I want to know at what biaxial strain in the (001) plane the strain normal to the plane of TiNbN2 (P4/mmm) comes to 0.521 %, within 0.070 %, and I determine this from PET-MAD-S 1.6 calculations run in UPET. The settings open to me are -1.6, -0.8, +0.8 and +1.6 %. Nothing in between can be run.

A first calculation at +0.8 % yields -0.288 %. Status: the value is too low. From physics, a crystal that is stretched in a plane usually gets thinner across it. I therefore ran -1.6 % next, which returned 0.647 %.

The results at -1.6 % and +0.8 % lie on either side of the target, so the next setting is -0.8 %. It yields 0.312 %. I have to report that none of the settings fits. -1.6 % and -0.8 % are neighbours and bracket 0.521 %, but both are outside tolerance. Of the two, -1.6 % is closer at 0.647 %. A linear estimate between them gives about -1.30 %.